The question here is at which biaxial strain in its plane the mean nearest-neighbour distance of Hf3TiSe7S (single layer) comes within 0.0010 Å of 2.5995 Å. I answered it with PET-MAD-S 1.6 calculations in UPET 0.3.1. The answer has to come from runs at 0, +1, +2 and +4 %, as I cannot run at any other setting.

At 0 %, the first run gives 2.5921 Å.

The current value is too low. From physics, stretching a crystal usually moves its atoms apart. The next setting is therefore +2 %, and there the value is 2.6075 Å.

A straight line through the last two runs reaches the target at about +1.0 %. The nearest setting available is +1 %, which gives 2.5999 Å.

With this result the search is finished, after three runs in total.